At which biaxial strain in the plane normal to [001] does the volume per atom of MoSe2 (2H-MoS2 type) reach 21.0 Å³, within 0.1 Å³? This was determined by r2SCAN+rVV10 calculations in the unnamed plane-wave code. The available settings are limited to -3.43, 0, +1.12 and +4.55 %.

The search begins at +4.55 %, where the result is 22.1 Å³. The result up to this point is too high. Given that stretching a crystal usually gives it more volume, the setting +1.12 % is taken next, and it gives 21.0 Å³. The tolerance is satisfied with this run, which concludes the search after two runs.